Among 15 single layers, we search for one with an electron affinity of 3.813 eV within 0.070 eV, calculating each candidate separately with rev-vdW-DF2 in CP2K 2026.2. All structures used here had first been relaxed with PBE+D3(BJ).

Values of band gap from earlier calculations are collected for all candidates in the following table.

\begin{tabular}{lr}
\hline
candidate & band gap (eV) \\
\hline
PtSn2Se4S2 & 1.035 \\
Hf3Se2S4 & 0.868 \\
ZrHfS4 & 1.123 \\
HfS2 & 1.278 \\
Pt3SnSe6S2 & 0.931 \\
PtSe2 & 1.350 \\
ZrHfSn2S8 & 1.305 \\
Pt2SnSe6 & 1.024 \\
ZrHf3S8 & 1.190 \\
ZrSnS4 & 0.201 \\
SrSbSe3 & 1.378 \\
ZrHfN2Cl2 & 2.130 \\
ZnPS3 & 2.156 \\
ZrHf2Se2S4 & 0.834 \\
MoSe2 & 1.568 \\
\hline
\end{tabular}

Among single layers, a larger band gap has mostly come with a smaller electron affinity in earlier results. The search used this to decide which candidate to try.

The first candidate is PtSe2, and its electron affinity comes out as 4.431 eV.

Because this is too high, we move to a larger band gap and calculate MoSe2, whose band gap is 1.568 eV. This gives 3.871 eV.

The search stopped here, since this crystal gives the required value within the tolerance.